Finding the pressure at which InAlN2 (P-6m2) has the desired minimum direct gap

The question is at which pressure the minimum direct gap of InAlN2 (P-6m2) reaches 2.146 eV, within 0.030 eV. I answered it with SCAN calculations in VASP 6.6.1. Runs are restricted to the following settings: 0, 4, 8 and 16 GPa.

A first calculation at 0 GPa returns 1.746 eV. The first result, taken at the outermost setting, was under the target. The search can only move one way from there, so 4 GPa followed, giving 1.927 eV. Drawing a straight line through the last two results gives roughly 8.8 GPa. The next run is at 8 GPa, the nearest available setting, and gives 2.036 eV. The last step went the right way but not far enough, so the next run is at 16 GPa, further along. It gives 2.209 eV. The search ends without a match. The results for 8 GPa and 16 GPa, which are adjacent settings, bracket 2.146 eV, yet both miss the tolerance. Best is 16 GPa with 2.209 eV, and interpolating linearly gives about 13.1 GPa.